A wanted density among crystals that contain oxygen

Which of 8 crystals that contain oxygen has a density of 5.4 g/cm³, within 0.2 g/cm³? Candidates are calculated one by one with PW91 in VASP. Each candidate comes with a known mean atomic mass, as follows:

```
candidate        mean atomic mass (u)
Li3BrO (Pm-3m)                   23.3
PbO2 (P4_2/mnm)                  79.7
TiO (P4/mmm)                     31.9
Sr3SnO (Pm-3m)                   79.5
CoO (WC type)                    37.5
Ag2O (Pn-3m)                     77.2
SiO2 (P6_422)                    20.0
BaTiO3 (Amm2)                    46.6
```

Among crystals that contain oxygen, those with a higher mean atomic mass mostly have a higher density, according to earlier results. The choice follows that.

To begin, CoO was calculated. It gives 6.6 g/cm³. Too high. A crystal with a lower mean atomic mass comes next: Li3BrO, at 23.3 u. It gives 3.1 g/cm³. The last two points suggest, on a straight line, a mean atomic mass of about 32.6 u. With 31.9 u, TiO is the closest remaining choice, giving 3.2 g/cm³. No match was found. Given the rule that guided the search and the values found so far, the mean atomic mass of the wanted crystal should fall between 31.9 u and 37.5 u. Every untried candidate lies outside that range. The nearest value came from CoO, at 6.6 g/cm³.